# KHF2 (I4/mcm): steering its mean nearest-neighbour distance with the biaxial strain in the (110) plane

At which biaxial strain in the (110) plane does the mean nearest-neighbour distance of KHF2 (I4/mcm) reach 1.5098 Å, to within 0.0010 Å? Calculations with LDA in VASP answer the question. The available runs cover -2.4, -1.2, 0, +1.2 and +2.4 % and nothing in between.

The search opens at 0 %, where the result is 1.5188 Å. The value so far is too high. Since stretching a crystal usually moves its atoms apart, the next setting to try is −2.4 %, which gives 1.5057 Å.

Treating the change between the last two runs as linear, we expect the target near −1.6 %. The run at −1.2 %, the nearest available, gives 1.5122 Å. None of the settings works. The target of 1.5098 Å lies between the values from −2.4 % and −1.2 %, adjacent settings that both fall outside the tolerance. Of these, −1.2 % is closer, with 1.5122 Å. Interpolating linearly, the target corresponds to about −1.6 %.